Task: find the pressure at which TiAl (P4/mmm) has a change in volume per atom of -12.00 % (tolerance 0.40 %). Method: PBEsol, in Quantum ESPRESSO 7.5. Runs can be made only at 5, 10, 15 and 20 GPa.

First result, at 10 GPa, is -6.93 %.

Since the value is too high and one run cannot show the direction, the next run is at 15 GPa. It gives -9.68 %.

By a straight line through the last two points, the target lies at about 19.2 GPa. Next run at 20 GPa, the nearest possible setting, gives -12.10 %.

That meets the target of -12.00 % within the tolerance, so no further run is needed.